Our question is simple to state: what pressure brings the minimum direct gap of Mg2SiSnN4 (I-4) to 3.100 eV, to within 0.010 eV? Calculations with r2SCAN in VASP will tell us. The structures used here were relaxed beforehand with PBEsol, another method. Runs are available at 0, 2, 4 and 8 GPa and at no other settings.

To begin, we try 8 GPa. The result is 3.237 eV. The value from the first run, made at the end of the range, is too high. The remaining settings all lie on one side, so 2 GPa comes next. It yields 3.030 eV. The straight line through our last two points crosses the target near 4.0 GPa. Running at 4 GPa, the closest setting, gives 3.102 eV. This is within the tolerance of the target, so the search ends here after three runs.